## Searching crystals of space group P3m1 for a given longitudinal speed of sound

Out of 12 crystals of space group P3m1, we want the one with a longitudinal speed of sound of 7.39 km/s, give or take 0.09 km/s. Each candidate gets its own PET-OMat-S run in UPET.

We don't have to calculate the mean atomic mass. It's already known for every candidate:

```json
[
  {"candidate": "Ni3PdSiGe", "mean atomic mass (u)": 63.9},
  {"candidate": "Be3HgSeS3", "mean atomic mass (u)": 50.3},
  {"candidate": "Si5Ge6Pb", "mean atomic mass (u)": 65.3},
  {"candidate": "NiPtRh2", "mean atomic mass (u)": 114.9},
  {"candidate": "NiCuSbAs", "mean atomic mass (u)": 79.7},
  {"candidate": "AlGa2AsP2", "mean atomic mass (u)": 50.5},
  {"candidate": "Al2BAs2P", "mean atomic mass (u)": 40.9},
  {"candidate": "Co5Ni2Pt3", "mean atomic mass (u)": 99.7},
  {"candidate": "CoPdRuSi6", "mean atomic mass (u)": 48.3},
  {"candidate": "In6SbP5", "mean atomic mass (u)": 80.5},
  {"candidate": "GaBP2", "mean atomic mass (u)": 35.6},
  {"candidate": "TiNb3Co8", "mean atomic mass (u)": 66.5}
]
```

Here is a useful trend. Among crystals of space group P3m1, when the mean atomic mass is higher, the longitudinal speed of sound is mostly lower. Earlier results show this. We follow it.

Let's begin with Al2BAs2P. We get 6.59 km/s. Too low. So next we want a lower mean atomic mass. That's GaBP2, at 35.6 u. It gives 7.38 km/s. So this is the crystal we were looking for.